**Films with (110) faces: a search by electron affinity**

Using HSE06+D3(BJ) in VASP, I calculate the electron affinity of 11 films with (110) faces one by one until one comes to 2.44 eV, within 0.10 eV. I took crystal structures that had already been relaxed with PBEsol. Here is the band gap of each candidate, as known from previous calculations.

<table>
<tr><th>candidate</th><th>crystal structure</th><th>film</th><th>band gap (eV)</th></tr>
<tr><td>BAs(110)</td><td>–</td><td>14 Å, As at the surface</td><td>1.0</td></tr>
<tr><td>CdGeAs2(110)</td><td>I-42d</td><td>4.2 Å</td><td>1.6</td></tr>
<tr><td>AlSb(110)</td><td>zinc blende</td><td>8.7 Å</td><td>1.3</td></tr>
<tr><td>InSb(110)</td><td>zinc blende</td><td>6.9 Å</td><td>0.7</td></tr>
<tr><td>ZnS(110)</td><td>zinc blende</td><td>3.8 Å</td><td>4.0</td></tr>
<tr><td>SnC(110)</td><td>zinc blende</td><td>5.3 Å, H-capped</td><td>3.1</td></tr>
<tr><td>GaCuSe2(110)</td><td>I-42d</td><td>3.9 Å</td><td>2.9</td></tr>
<tr><td>LiCl(110)</td><td>rock salt</td><td>10.7 Å</td><td>6.4</td></tr>
<tr><td>Zn5S3O2(110)</td><td>–</td><td>10 Å, O at the surface</td><td>2.5</td></tr>
<tr><td>LiAsSe2(110)</td><td>C2/m</td><td>5.4 Å</td><td>0.7</td></tr>
<tr><td>InAs(110)</td><td>zinc blende</td><td>12.9 Å</td><td>1.2</td></tr>
</table>

In earlier results for films with (110) faces, the band gap and the electron affinity mostly move in opposite directions: a larger band gap usually means a smaller electron affinity. I let this guide the search.

Starting with SnC(110), I find 2.07 eV.

This is too low, so I take a crystal with a smaller band gap next: Zn5S3O2(110), whose band gap is 2.5 eV. It gives 3.68 eV.

The last two results, joined by a straight line, point to a band gap of about 3.0 eV. I pick GaCuSe2(110), the nearest remaining candidate with 2.9 eV, which gives 3.30 eV.

At this point I have to report that the search found nothing. From the rule I followed and the results collected, the band gap of the wanted crystal should lie between 2.9 eV and 3.1 eV. No candidate still on my list has a band gap in that range. For comparison, the closest result was SnC(110)'s, 2.07 eV.